The biaxial strain in the (001) plane at which La2TeO2 (I4/mmm) attains a given electronic permittivity

The question is at which biaxial strain in the (001) plane the electronic permittivity of La2TeO2 (I4/mmm) reaches 7.030, within 0.007. Calculations with PBE in VASP provide the answer. Calculations are available only at -2, -1, 0, +1 and +2 %, so the search is confined to these settings.

The value obtained at 0 %, the starting point, is 7.047. To learn how the value responds, a second run at +1 % follows the first, too high, result. It gives 7.029. The result of 7.029 at +1 % lies within the tolerance, and the search ends after two runs.